PBE calculations in the unnamed plane-wave code are used to find the strain along [001] under uniaxial stress at which La2Si2O7 (Fd-3m) has a volume per atom of 11.600 Å³, to within 0.005 Å³. Only the settings -2.4, -1.6, -0.8 and 0 % are open for runs.

Initial setting -0.8 % gives 11.568 Å³.
The value so far is too low. Since stretching a crystal usually gives it more volume, the next setting is 0 %, which gives 11.602 Å³.
That is near enough to 11.600 Å³, so the search ends after two runs.